At what strain along [0001] under uniaxial stress does Al2Cu2Au3Pd2 (P3m1) have a density of 11.69 g/cm³, to within 0.01 g/cm³? I find out with calculations in LAMMPS, using EAM. The available settings are limited to -0.75, 0, +0.75 and +1.5 %. No other settings can be run.

The run at 0 % comes first and gives 11.65 g/cm³.

So far the result is too low. It is known that stretching a crystal usually lowers its density. This points me to -0.75 %, and that run gives 11.69 g/cm³. The result falls inside the tolerance, and I stop the search at this point.